# Minimum direct gap of CsLiSnN2 (P-4m2) as a function of biaxial strain in the (001) plane, and where it meets the target

We want to know at which biaxial strain in the (001) plane the minimum direct gap of CsLiSnN2 (P-4m2) comes to 1.21 eV, give or take 0.01 eV. The calculations were done with r2SCAN in GPAW. The crystal structures were relaxed beforehand with a different method, PBEsol. I should say that runs are possible at -0.5, 0, +0.5 and +1 % and at nothing in between.

The first run, at 0 %, gave 1.17 eV. That is too low, and from one run alone it isn't clear which way to go, so the second run was at +0.5 %. It gave 1.13 eV. Drawing a straight line through the last two results puts the target at roughly -0.50 %. The closest setting I could use was -0.5 %, and it gave 1.21 eV. That meets the target within the tolerance, so there was no need to go further. In all, the search used three runs.

The runs described so far are listed below in the order they were made.

| strain (%) | minimum direct gap (eV) |
|---|---|
| 0 | 1.17 |
| 0.5 | 1.13 |
| -0.5 | 1.21 |